# Target Debye temperature among crystals that contain lead

I look among 10 crystals that contain lead for one with a Debye temperature of 402.8 K within 20.0 K, calculating each candidate in turn with MACE-MPA-0 in MACE.

For all candidates, the mean atomic mass is known in advance:

| candidate | structure | mean atomic mass (u) |
|---|---|---|
| Sr2RuPbO6 | P4/mmm | 57.95 |
| YPb3 | Cu3Au type | 177.63 |
| PbAs2O6 | P-31m | 50.34 |
| KPbCl3 | cubic perovskite | 70.53 |
| SnPb3Te3S | P4/mmm | 144.40 |
| LaTiAlPbO6 | P4_2/mmc | 51.70 |
| Pb6Te2Se3S | P3m1 | 147.28 |
| NbRuPb2O6 | P4/mbm | 70.44 |
| ZrAl2PbO6 | P4/mmm | 44.84 |
| Pt2PbO3 | Cmmm | 107.56 |

My choice was guided by earlier results for crystals that contain lead. In these, a higher mean atomic mass mostly comes with a lower Debye temperature. For ZrAl2PbO6, the first candidate, I get 596.9 K. Too high, so next comes KPbCl3 with a higher mean atomic mass of 70.53 u, giving 161.6 K. The last two results, joined by a straight line, suggest a mean atomic mass of about 56.30 u. I take Sr2RuPbO6 (57.95 u) as the nearest candidate left and get 407.8 K. This crystal meets the target of 402.8 K, which ends the search.